Search for the strain along [0001] under uniaxial stress that brings the volume per atom of BaCO3 (R3m) to 15.56 Å³, within 0.02 Å³, using PBE+D3(BJ) calculations in GPAW. Calculations are limited to the settings 0, +1.5, +3 and +4.5 %.

At +3 % the result is 15.44 Å³. The result is too low, and stretching a crystal usually gives it more volume. Moved to +4.5 % accordingly, which gives 15.57 Å³. Inside the tolerance, so search finished. Total: two runs. The runs, interpolated, would give exactly 15.56 Å³ at about +4.38 %.